The aim here is to find the biaxial strain in the (001) plane at which the density of Nb (bcc) equals 8.75 g/cm³ to within 0.01 g/cm³. The calculations use PET-OMAD-S as implemented in UPET. Calculations are available only at 0, +0.8, +1.6 and +2.4 %.

The initial run is made at 0 % and gives 8.79 g/cm³. It is known that stretching a crystal usually lowers its density. Given a result that is too high, the search continued with +0.8 %, which gave 8.74 g/cm³. With this result inside the tolerance, the search is complete. By interpolation between the runs, the setting for exactly 8.75 g/cm³ is about +0.640 %.